### Setting the maximum atomic spin moment of Fe3Pt (Cu3Au type) by pressure

Target: a maximum atomic spin moment of 2.68 μB for Fe3Pt (Cu3Au type), to within 0.01 μB, by varying the pressure. Calculations were done with RPBE in GPAW 26.7.0. The settings open to us are limited to 0, 3, 6, 9 and 12 GPa.

The run at 3 GPa comes out at 2.75 μB. Too high, but a single run gives no direction, so we added a run at 0 GPa. It gives 2.79 μB. A straight line through the last two runs reaches the target at about 8.2 GPa. The nearest available setting is 9 GPa, which gives 2.70 μB. From the last two runs, a linear estimate gives roughly 11.0 GPa. The run at 12 GPa, the closest available, yields 2.67 μB. That meets the tolerance, and the search finishes after four runs.